We screen 11 crystals of space group P6_3mc for a minimum optical phonon frequency of 37.0 cm⁻¹, within 2.0 cm⁻¹, calculating one candidate after another with MACE-MPA-0 in MACE 0.3.16. Earlier calculations give the bulk modulus of each candidate, listed below.

| candidate | bulk modulus (GPa) |
|---|---|
| ZnS | 70.0 |
| CrAlWC | 210.3 |
| ZrAlWC | 153.7 |
| Ti2Cr2AlN3 | 191.1 |
| TaCrAlC | 194.2 |
| BaIn2SbP | 37.5 |
| TiAlMoC | 196.0 |
| NbCrAlC | 178.6 |
| Zn2HgS3 | 59.7 |
| MgZnSe2 | 50.4 |
| MgHgTe2 | 34.2 |

Among crystals of space group P6_3mc, a higher bulk modulus has mostly gone with a higher minimum optical phonon frequency in earlier results. The search uses this as a guide.

First, TiAlMoC is calculated: 80.7 cm⁻¹. To lower the result, MgZnSe2 is chosen for its lower bulk modulus of 50.4 GPa. It gives 35.6 cm⁻¹. This lies within tolerance, so this crystal is the one sought.